We search 12 crystals of four elements for one with a maximum zone-centre phonon frequency without LO shift of 753.1 cm⁻¹ to within 30.0 cm⁻¹, computing each candidate in turn with r2SCAN in VASP 6.6.1. The table lists the volume per atom for every candidate, taken from previous calculations.

| candidate | structure | volume per atom (Å³) |
|---|---|---|
| HgPb2TeS2 | P3m1 | 31.32 |
| CsMg4As2P | P4/mmm | 26.29 |
| TiPbSeO2 | P4/mmm | 16.50 |
| MgPb2Se2S | P-3m1 | 25.50 |
| GaIn2As2P | Imm2 | 25.57 |
| YScAlN3 | P3m1 | 11.42 |
| Ba2YNbO6 | Fm-3m | 15.13 |
| AlInAsP | Pmn2_1 | 24.19 |
| AlTlPN | Pmc2_1 | 18.18 |
| SrHfSb2Se2 | P4mm | 25.82 |
| KAs4ClO6 | P6/mmm | 17.80 |
| SrHfSb2Te2 | P4mm | 28.61 |

The choice of the next candidate follows a trend seen in earlier results for crystals of four elements: a larger volume per atom mostly accompanies a lower maximum zone-centre phonon frequency without LO shift. We start with HgPb2TeS2, which gives 228.6 cm⁻¹. Too low: the next candidate needs a smaller volume per atom. AlTlPN, at 18.18 Å³, yields 752.5 cm⁻¹. This crystal meets the target of 753.1 cm⁻¹ within the tolerance, so the search stops here.